# Adjusting the share of Cl replaced by Br to set the band gap of CsMgCl3 (R-3m)

This section describes a search: at which share of Cl replaced by Br does the band gap of CsMgCl3 (R-3m) come to 6.04 eV, within 0.05 eV? The calculations were done with PBE0@PBE, using GPAW 26.7.0. The crystal structures had been relaxed with r2SCAN before these calculations. We can run the calculation at 0, 11.1, 55.6, 77.8 and 100 %, and at no other setting.

The first run, at 0 %, gives 7.19 eV. Because the first run already sat at the end of the range and came out too high, every remaining setting lies on one side of it. We therefore continued with 11.1 % and obtained 6.75 eV. We moved in the right direction, but not far enough. The next run is at 77.8 %, further on, and gives 5.88 eV. Drawing a straight line through the last two results, we expect the target at about 66 %. The nearest setting we can use is 55.6 %, and it gives 6.14 eV. Between the neighbouring settings 55.6 % and 77.8 % the result crosses the target of 6.04 eV, but neither run is within the tolerance. We therefore report the closer one, 55.6 %, with 6.14 eV. A straight line through the two results suggests the target lies at about 64 %.